# Finding the strain along a shortest lattice vector under uniaxial stress that gives GaIn3Te4 (single layer) a wanted band gap

We want the band gap of GaIn3Te4 (single layer) to be 1.616 eV, within 0.010 eV, and vary the strain along a shortest lattice vector under uniaxial stress to get there. The calculations use r2SCAN in GPAW. The calculations are limited to -1.5, -0.75, 0, +0.75 and +1.5 %, and no other settings are possible.

Run 1 is at 0 %. It gives 1.650 eV.

This is too high, and one run does not show which way to go, so a second run is made at −0.75 %. It gives 1.712 eV.

Drawing a straight line through the last two points puts the target near +0.41 %. We run at +0.75 %, the closest setting, and get 1.586 eV.

The best that the available settings offer is +0.75 %, with 1.586 eV, and that is still outside the tolerance. The target 1.616 eV lies between the results for the neighbouring settings 0 % and +0.75 %. A straight line through those two results crosses the target at about +0.40 %.